We want the pressure at which NbV2Si6 (C222) has a mean nearest-neighbour distance of 2.495 Å, give or take 0.001 Å. The runs below use MACE-MPA-0 in MACE 0.3.16. The choice is limited to 0, 2, 4 and 6 GPa, so any answer has to be one of those.

At 4 GPa the result is 2.487 Å. At this point the result is too low. The physics helps here: pressure usually brings the atoms closer together. So 2 GPa is the sensible next step, and it returns 2.494 Å. That meets the target within the tolerance, and the search ends here.